## Biaxial strain in the (001) plane as a means of setting the density of MgSeO4 (Cmcm)

For MgSeO4 (Cmcm), we seek the biaxial strain in the (001) plane that yields a density of 3.569 g/cm³ to within 0.010 g/cm³, by means of PBE calculations in VASP. Runs are available exclusively at -1.5, 0, +1.5 and +3 %, and no intermediate settings were examined.

The search begins at 0 %, where the value is 3.637 g/cm³. The result to date is too high. It is established that stretching a crystal usually lowers its density, so the search continues with +1.5 %, for which a value of 3.566 g/cm³ is obtained. The target is reproduced within the tolerance, and the search terminates at this point.